Target net spin moment per atom within a group of crystals of space group P-31m

Among 11 crystals of space group P-31m, which one has a net spin moment per atom of 0.14 μB, within 0.03 μB? PBEsol calculations in VASP 6.6.1 are run for one candidate at a time.

Volume per atom for each candidate, from earlier calculations:

```
candidate,volume per atom (Å³)
SrNi2O6,12.1
NiAs2O6,9.7
Co7Ni2,10.4
NiP2O6,8.4
Li2MnF6,9.7
BaMo2O6,15.0
Al6Co2Ni,13.4
Ni2Rh7,12.9
LaCrTeO6,13.6
Fe2N,9.0
NiSb2O6,11.3
```

For crystals of space group P-31m, earlier results indicate that the net spin moment per atom is mostly smaller where the volume per atom is larger. The search uses this to decide which candidate to try.

1. The first candidate is NiSb2O6. Its net spin moment per atom is 0.22 μB.
2. That is too high. So the next candidate has a larger volume per atom: SrNi2O6, with 12.1 Å³. It gives 0.22 μB.
3. This is too high. The next candidate is Al6Co2Ni, whose volume per atom is larger, at 13.4 Å³. It gives 0.13 μB.

This is the one that was looked for, with the target of 0.14 μB met.